Which of these 10 crystals that contain hafnium has a minimum direct gap of 0.56 eV, within 0.10 eV? We find out by running LDA in VASP on one candidate at a time.

Here is the mean nearest-neighbour distance for each candidate, taken from earlier calculations.

```
candidate   structure  mean nearest-neighbour distance (Å)
BaSrZrHfO6       Pmmm                               2.2196
ZrHf3O8          P2/m                               2.0620
HfSi3O8          P3m1                               1.6315
HfSiO4           Ima2                               1.7119
ZrHfS4           Pmmn                               2.5108
ZrHfSi2O8       I-4m2                               1.7032
HfSiGeSnO8      I-4m2                               1.7506
ZrHf2Pb3O9     P4/mmm                               2.2097
Mg2ZrHfO6      P4/mmm                               2.1730
HfZnN2           P3m1                               2.0001
```

Earlier results for crystals that contain hafnium show that those with a larger mean nearest-neighbour distance mostly have a smaller minimum direct gap. We use that to pick which candidate to try.

Our first calculation, for Mg2ZrHfO6, gives a minimum direct gap of 1.00 eV. That lands too high. We choose BaSrZrHfO6, which has a larger mean nearest-neighbour distance of 2.2196 Å, and get 3.42 eV. For BaSrZrHfO6, the value drifts away from the target, which tells us mean nearest-neighbour distance is not the only thing that counts. We carry on with the search. Since we're above the target, we try ZrHfS4, with its larger mean nearest-neighbour distance of 2.5108 Å. It gives 0.57 eV. That matches what we want, so this crystal is our answer.